Which pressure brings the volume per atom of SrS (rock salt) to 25.7 Å³, give or take 0.1 Å³? The answer comes from r2SCAN calculations in VASP 6.6.1. No values are stored for settings other than 0, 1.5, 3 and 4.5 GPa.

First, at 0 GPa: 27.6 Å³. The value so far is too high. Since pressure lowers the volume per atom, the next run uses 1.5 GPa, which gives 26.9 Å³.

A linear estimate from the previous two runs gives about 4.1 GPa. Next comes 4.5 GPa, the nearest available setting, with 25.7 Å³. Since this lies within the tolerance of the target, no further runs are needed.